Aim: find the share of Br replaced by I at which CsKAgBiBr6 (F-43m) has a formation energy of −1.0045 eV/atom, within 0.0100 eV/atom, using PBEsol in GPAW. Runs are possible only at 0, 33.3, 66.7, 83.3 and 100 %.

The search starts at 33.3 %, which gives −1.1397 eV/atom. Too low. One run gives no direction, so the second is at 0 %, giving −1.2159 eV/atom. A straight line through the last two runs reaches the target at about 92 %. The nearest available setting, 100 %, gives −1.0004 eV/atom. The target, −1.0045 eV/atom, is reached within tolerance, so the search ends here after three runs.

In order of execution, the runs described above were:

```
share replaced (%),formation energy (eV/atom)
33.3,-1.1397
0,-1.2159
100,-1.0004
```